### ZnCd2C3N6 (C2/m): adjusting biaxial strain in the (010) plane to reach a prescribed mean nearest-neighbour distance

Calculations with r2SCAN, performed in the unnamed code, are used to determine the biaxial strain in the (010) plane at which the mean nearest-neighbour distance of ZnCd2C3N6 (C2/m) equals 1.4969 Å to within 0.0005 Å. Within this study, a crystal can be evaluated at -1, 0, +1 and +2 % only.

The search begins at +2 %, where the result is 1.5004 Å. The result up to this point is too high. Given that stretching a crystal usually moves its atoms apart, the setting 0 % is examined next. It gives 1.4969 Å. The target of 1.4969 Å is thereby met within the tolerance, and the search stops here.